Among 14 crystals of three elements, one is to be found whose transverse speed of sound equals 3.2 km/s within a tolerance of 0.1 km/s. The candidates are calculated one after another, with PBEsol in CP2K.

The following table gives the known mean atomic mass of every candidate.

```
candidate	mean atomic mass (u)
HfSiS4 (I4_1/amd)	55.8
InB3N4 (P-43m)	25.4
Al2GaN3 (P3m1)	27.6
KLi2Sb (Heusler)	43.7
SrAlSn (P-6m2)	77.8
W2S3O3 (C2/m)	64.0
RbClO3 (R3m)	33.8
TiPdGe (half-Heusler)	75.6
HfSO (P2_13)	75.5
CsCaBr3 (cubic perovskite)	82.5
In3IBr2 (P-6m2)	105.2
Ca4Te3Se (Pm-3m)	77.8
Ca3AsBr3 (Pm-3m)	62.1
Si4GeC3 (P-43m)	27.6
```

Among crystals of three elements, a higher mean atomic mass has mostly been found to go with a lower transverse speed of sound. The choice of candidates is guided accordingly.

A first calculation is made for HfSO, giving 2.8 km/s. As the result is too low, W2S3O3 is taken next, its mean atomic mass of 64.0 u being lower. The calculation gives 2.5 km/s. Against expectation, W2S3O3 has taken the search further from the target. Thus the mean atomic mass alone does not decide the outcome, and further candidates must be tried. Since the result falls short of the target, the next candidate should have a lower mean atomic mass. HfSiS4 is chosen (55.8 u), and 3.2 km/s is obtained. The crystal sought has thus been found, after three runs.